**Selecting from crystals that contain magnesium by effective electron mass**

Target: an effective electron mass of 0.170 mₑ within 0.010 mₑ, among 9 crystals that contain magnesium. Each candidate is calculated in turn with optB88-vdW in SIESTA 5.4.2. Known band gaps of the candidates, taken from earlier calculations, are listed below.

| candidate | band gap (eV) |
|---|---|
| Mg2Cd3O5 (Imm2) | 0.575 |
| Mg4SiPbO8 (F-43m) | 1.407 |
| Mg4CdSe2S3 (R3m) | 2.176 |
| CaMgCd2Cl8 (P2/m) | 3.740 |
| Mg2Zn2SeS3 (Amm2) | 2.158 |
| Mg2ZnO3 (P-3m1) | 3.052 |
| MgHg3Ge2Se8 (C2) | 0.412 |
| Mg2InCuS4 (I-42m) | 1.139 |
| Mg2ScCuS4 (I-42m) | 2.072 |

In earlier results for crystals that contain magnesium, band gaps and effective electron masses mostly rise together: a larger band gap usually means a larger effective electron mass. This guides the choice.

1. Mg4CdSe2S3 first. Its effective electron mass comes out as 0.224 mₑ.
2. Above the target, so a smaller band gap is tried next. Mg2ScCuS4, at 2.072 eV, gives 1.116 mₑ.
3. For Mg2ScCuS4 the value went the wrong way, so band gap is not the only factor. Continuing. To bring the value down, a crystal with a smaller band gap is needed. Mg2Cd3O5, with 0.575 eV, gives 0.172 mₑ.

This crystal is the one looked for, and the search ends here.